**Search over biaxial strain in the (010) plane for a chosen density of GaInSbAs (Cm)**

Runs with PET-OMat-S in UPET are used to find the biaxial strain in the (010) plane at which GaInSbAs (Cm) reaches a density of 5.224 g/cm³. A deviation of up to 0.010 g/cm³ is accepted. Calculations are available only at 0, +1, +2 and +3 %.

Run 1 is at 0 % and gives 5.295 g/cm³. A result that is too high calls for a change of setting. The change is chosen because stretching a crystal usually lowers its density. +1 % is taken next. It yields 5.227 g/cm³. The tolerance is met. The search took two runs in total.